## Finding a crystal with a wanted transverse speed of sound among crystals of space group Pmn2_1

This search goes through 14 crystals of space group Pmn2_1 looking for a transverse speed of sound of 3.8 km/s within 0.1 km/s. The transverse speed of sound of each candidate comes from a separate PET-OMat-S calculation in UPET 0.3.1.

For every candidate the mean atomic mass is known in advance, as shown here.

```
candidate   mean atomic mass (u)
Ga2AsP                     61.34
TaVCN                      64.48
In2AsP                     83.88
ZrPtSi2                    85.62
MgAg2SiS4                  49.55
ZrRuSi2                    62.12
NiIrGe                    107.85
Mg2Cu2SnSb                 69.36
InNi2Bi                   110.30
Al2AsP                     39.96
ZrTiSi2                    48.82
HfGeO4                     52.52
TaNiSi2                    73.95
NiIrSiGe                   87.91
```

Previous results for crystals of space group Pmn2_1 show transverse speed of sound mostly decreasing as mean atomic mass increases, so the candidates are chosen with that in mind.

1. First up is In2AsP. The calculation gives a transverse speed of sound of 2.4 km/s.
2. The result is below the target. Next is ZrTiSi2, whose mean atomic mass is lower at 48.82 u, and it comes out at 4.2 km/s.
3. Drawing a straight line through the two latest results, we expect the target near a mean atomic mass of 56.61 u. The closest remaining candidate is HfGeO4 (52.52 u), which gives 3.8 km/s.

The result of 3.8 km/s for HfGeO4 is within tolerance, and the search ends here after three runs.